The aim is to find the strain along [1-100] under uniaxial stress at which ScGaIn2O6 (R3) has a mean nearest-neighbour distance of 2.0354 Å, within 0.0008 Å. The mean nearest-neighbour distance is calculated with SevenNet-l3i5+D3(BJ) in SevenNet. Calculations are available only at -2, -1, 0, +1 and +2 %.

The first run, at -2 %, gives 2.0339 Å.

Given that stretching a crystal usually moves its atoms apart and that the present value is too low, the next run uses -1 %. Its result is 2.0378 Å.

The search ends without a match. Settings -2 % and -1 % are neighbours and bracket 2.0354 Å, yet both results fall outside the tolerance. The nearest result is 2.0339 Å, from -2 %, and a straight line between the two gives the target at roughly -1.6 %.